On the biaxial strain in the (001) plane needed for a given volume per atom in TaNbO5 (Pm)

To find the biaxial strain in the (001) plane that brings the volume per atom of TaNbO5 (Pm) to 14.243 Å³ within 0.030 Å³, runs with PET-OMAD-S in UPET 0.3.1 are made at several settings. Runs could be performed at -1.2, 0, +1.2 and +2.4 % and at no other settings.

To begin with, a run at 0 % gives 13.773 Å³.
The value so far was too low. Since stretching a crystal usually gives it more volume, the next run moved to +1.2 %, which gave 13.995 Å³.
Drawing a straight line through the last two results puts the target near +2.5 %, so the next run is at +2.4 %, the closest setting available. It gives 14.224 Å³.
That result is within the tolerance, and no further runs were needed.

Below, each of the runs described in this section is listed in the order in which it was made.

| strain (%) | volume per atom (Å³) |
|---|---|
| 0 | 13.773 |
| 1.2 | 13.995 |
| 2.4 | 14.224 |